Out of 10 crystals that contain bismuth, we want the one with a volume per atom of 35.24 Å³, within 0.90 Å³. Candidates are calculated in turn with RPBE, using SIESTA. The mean atomic mass of each candidate is already known and listed here.

\begin{tabular}{lrr}
\hline
candidate & structure & mean atomic mass (u) \\
\hline
Hf6BiSb & P-6m2 & 175.21 \\
LaTi2BiO6 & R32 & 53.96 \\
GaBi & zinc blende & 139.35 \\
BaAuBi & P6\_3/mmc & 181.09 \\
Na3Li3Bi2 & P3m1 & 63.47 \\
Pd6Bi3SbSe4 & Cm & 121.65 \\
Ti6BiSb & P-6m2 & 77.24 \\
LaAl2BiO6 & R32 & 49.78 \\
AlInBi2 & Pmmm & 139.94 \\
CuAg2Bi & P3m1 & 122.07 \\
\hline
\end{tabular}

Earlier results for crystals that contain bismuth show that those with a higher mean atomic mass mostly have a larger volume per atom. We use this to choose the next candidate.

For Na3Li3Bi2, the first candidate, the volume per atom is 27.95 Å³. Below the target, so a higher mean atomic mass is next: CuAg2Bi with 122.07 u. Result: 21.49 Å³. CuAg2Bi went the wrong way despite its mean atomic mass. So mean atomic mass alone does not decide it, and the search goes on. Since that is too low, we choose BaAuBi, with a higher mean atomic mass of 181.09 u, and obtain 35.15 Å³. So this crystal is the one we were looking for.